### Tuning the maximum atomic spin moment of MnMoN2 (P-6m2) through the biaxial strain in the (11-20) plane

At which biaxial strain in the (11-20) plane does MnMoN2 (P-6m2) attain a maximum atomic spin moment of 2.23 μB within 0.01 μB? I address this question with PBEsol in VASP. The settings available to me were -1, 0, +1 and +2 %, and I have no results in between.

I start at +2 % and obtain 2.35 μB.

I began at an extreme of the setting range and obtained a value above the target. That left settings on one side only, and I continued with 0 %, which yielded 2.20 μB.

With the target bracketed by 0 % and +2 %, I try +1 %, which lies between the two, and find 2.27 μB.

I end this search without a suitable setting. The target of 2.23 μB falls between the results of the neighbouring settings 0 % and +1 %, and both lie outside the tolerance. The better of them is 0 %, giving 2.20 μB. A straight-line estimate between them puts the target near +0.4 %.